At what biaxial strain in its plane does the work function of TaSe2 (single layer) reach 5.43 eV within 0.01 eV? Runs with PBE in GPAW settle this. Calculations are available only at -1.2, 0, +1.2 and +2.4 %, so the answer must be chosen from these settings.

The first run, at 0 %, gives 5.39 eV. The value is too low so far, and the direction of change is not yet known, so +2.4 % is tried next. The result is 5.47 eV. A linear estimate from the last two results puts the target at about +1.2 %, so the run is made at +1.2 %, the closest setting available, and gives 5.43 eV. The result is within the tolerance, which ends the search after three runs.